Search over the strain along [001] under uniaxial stress for a target mean nearest-neighbour distance of BaSrHfTiO6 (Pmmm)

The aim is a mean nearest-neighbour distance of 2.1562 Å for BaSrHfTiO6 (Pmmm), within 0.0010 Å. The strain along [001] under uniaxial stress required is searched for with AM05+U in VASP. No settings other than -3, -2, -1 and 0 % were considered in the runs.

At 0 %, the first run yields 2.1702 Å.
It is known that stretching a crystal usually moves its atoms apart. As the current value is too high, -2 % is run next and gives 2.1555 Å.
With this, the tolerance is satisfied. In total, two runs were made.
An interpolation between the runs gives about -1.90 % as the setting for exactly 2.1562 Å.